### Matching a wanted band gap among crystals that contain scandium

Which of 13 crystals that contain scandium has a band gap of 1.99 eV, within 0.10 eV? To answer this, the candidates are calculated one at a time with AM05 in SIESTA 5.4.2. For each candidate, the mean nearest-neighbour distance is already known from earlier calculations. The following table gives these values.

```
candidate   structure  mean nearest-neighbour distance (Å)
Sc4CuAu3        Im-3m                                2.871
ScAl2In3N6       P31m                                1.991
Sc2AlInN4          Cm                                2.159
YScAlN3          P3m1                                2.214
Sc2GaInO6       P-3m1                                2.066
ScVSi2         Pmn2_1                                2.468
Sc2GeTe3Se       Imm2                                2.766
La5ScO9          P3m1                                2.342
ScCuS2          I-42d                                2.344
ScPO4        I4_1/amd                                1.652
ScCu        CsCl type                                2.767
LaScNb2O8         I-4                                1.958
ScAl2InO6          Cm                                1.844
```

The choice is guided by earlier results. For crystals that contain scandium, those with a larger mean nearest-neighbour distance mostly show a smaller band gap. The first candidate is ScAl2InO6. Its band gap comes out as 3.23 eV. Since this is too high, Sc2GaInO6 is chosen next. Its mean nearest-neighbour distance, 2.066 Å, is larger. It gives 2.06 eV. The value is close enough to 1.99 eV. This crystal is therefore the answer.